# Picking out a crystal with the right formation energy from crystals that contain palladium

Here we search among 13 crystals that contain palladium for a formation energy of -0.8038 eV/atom. A result within 0.0300 eV/atom counts as a match. We calculate the candidates one after another with N12 in VASP 6.6.1. For each candidate, the volume per atom is already known from earlier calculations. The table that follows lists them.

| candidate | volume per atom (Å³) |
|---|---|
| BaPdS3 (P6_3/mmc) | 22.325 |
| SrPdGe3 (I4mm) | 20.020 |
| InNiCuPd (Pmmm) | 14.103 |
| NiCuPdSb (Pmmm) | 14.174 |
| BaPdSe3 (P6_3/mmc) | 25.085 |
| BaPdO3 (P6_3/mmc) | 14.595 |
| InCuPd2 (I4/mmm) | 15.189 |
| Co3PdSi3Ge (R3) | 11.828 |
| BaPdTe (I4_1md) | 28.599 |
| TiNbPd14 (Cmmm) | 14.871 |
| CaPdTe (I4_1md) | 24.334 |
| SrPdTe (I4_1md) | 26.425 |
| NiCuPdSn (Pmmm) | 14.125 |

When we choose among the candidates, a pattern from earlier results helps. In crystals that contain palladium, those with a larger volume per atom mostly have a lower formation energy. The first candidate is InCuPd2. Its formation energy comes out as -0.4598 eV/atom. To bring the value down, a crystal with a larger volume per atom is needed. SrPdGe3, with a volume per atom of 20.020 Å³, gives -0.5387 eV/atom. Since the value exceeds the target, the next candidate should have a larger volume per atom. The calculation for CaPdTe, whose volume per atom is 24.334 Å³, gives -0.9130 eV/atom. From a straight line through the two most recent results, we aim for a volume per atom of about 23.075 Å³. The nearest candidate left is BaPdS3, at 22.325 Å³, and the calculation gives -0.8116 eV/atom. That is within the tolerance, which means we have found the crystal we wanted.